For Sn (I4_1/amd), the density depends on the pressure. Runs with PBEsol in Quantum ESPRESSO 7.5 find the pressure that gives 7.613 g/cm³, within 0.020 g/cm³. Calculations can be done at 0, 1, 2 and 3 GPa and at no other setting.

The search starts at 0 GPa. The result is 7.363 g/cm³.

The value so far is too low. Since pressure raises the density, the next setting is 1 GPa. It gives 7.491 g/cm³.

A linear estimate from the last two runs gives about 2.0 GPa. The run is made at 2 GPa, the nearest setting. Result: 7.608 g/cm³.

This lies within the tolerance. The search is complete after three runs.

The runs are collected in the table below. The order is that of execution.

```
pressure (GPa)  density (g/cm³)
0                         7.363
1                         7.491
2                         7.608
```